The question here is which of 8 crystals of two elements reaches an electronic permittivity of 2.24, give or take 0.10. We calculated the electronic permittivity one candidate at a time, using PBEsol in Quantum ESPRESSO 7.5. Here are the band gaps of all the candidates, as found in earlier calculations.

```
candidate         band gap (eV)
SiO2 (C222_1)               5.6
NaCl (rock salt)            5.0
TlBr (rock salt)            1.8
SnO2 (I-42d)                2.3
BaTe (rock salt)            1.4
BaBr2 (Pnma)                4.1
MgO (Pm-3n)                 2.9
MgO (rock salt)             4.6
```

Previous results for crystals of two elements suggest that the band gap and the electronic permittivity tend to move in opposite directions: a larger band gap mostly means a lower electronic permittivity. We let this guide our choice.

The first candidate is BaBr2, and its electronic permittivity comes out as 3.84.

The result is too high. SiO2, with a band gap of 5.6 eV, is a candidate with a larger band gap, and it gives 2.23.

So this is the crystal we were looking for.